Using LDA in SIESTA, I searched for the biaxial strain in the (0001) plane at which MoSnSe2S2 (P-6m2) has a mean nearest-neighbour distance of 2.6016 Å, to within 0.0020 Å. The available runs cover 0, +1, +2 and +3 % and nothing in between.

My first calculation is at 0 %. It gives 2.5688 Å.

With the value too low, I used what is known from physics: stretching a crystal usually moves its atoms apart. That pointed me to +2 %, and the run gave 2.5898 Å.

A straight line through the last two runs reaches the target at about +3.1 %. The nearest setting available is +3 %, which gives 2.6008 Å.

This lies close enough to the target of 2.6016 Å, and I stopped after three runs.